### Finding the biaxial strain in the (0001) plane that gives NbN (NiAs type) a chosen Fermi velocity

Using PBE in FLEUR MaX-R8.1, we look for the biaxial strain in the (0001) plane at which NbN (NiAs type) has a Fermi velocity of 4.517 ×10⁵ m/s, give or take 0.020 ×10⁵ m/s. We did not relax the structures with the same method: that step was done with PBEsol. The available settings are -2, -1, 0, +1 and +2 %. Calculations at any other setting cannot be requested.

The first run, at 0 %, gives 4.727 ×10⁵ m/s. The result lies above the target. A second run at +2 % is needed to find the direction, and it gives 4.856 ×10⁵ m/s. Since the last step went the wrong way, we switch to −1 % and get 4.628 ×10⁵ m/s. A straight line through the last two runs reaches the target at about −2.5 %. The nearest setting available is −2 %, which gives 4.527 ×10⁵ m/s. The result is within the tolerance, which ends the search.

For reference, all of the runs are collected here in the order they were carried out.

| strain (%) | mean Fermi velocity (×10⁵ m/s) |
|---|---|
| 0 | 4.727 |
| 2 | 4.856 |
| −1 | 4.628 |
| −2 | 4.527 |